The biaxial strain in the (010) plane at which Pd5IrSi2Ge (Amm2) reaches a given in-plane stress

The question here is what biaxial strain in the (010) plane brings the in-plane stress of Pd5IrSi2Ge (Amm2) to −3.314 GPa, within 0.400 GPa. Runs with PBE in VASP are used to find it. The data set contains runs for -3, -1.5, +1.5 and +3 %, and for no other settings.

Starting at +3 %, the calculation gives 3.492 GPa. So far the value is too high. It is known that more stretching needs more tensile stress. This points to −1.5 % as the next setting, and the run there gives −1.320 GPa. A linear estimate from the last two runs gives about −3.4 %. The next run is therefore at −3 %, the nearest available setting, and the result is −3.579 GPa. This is within the tolerance, and the search ends after three runs.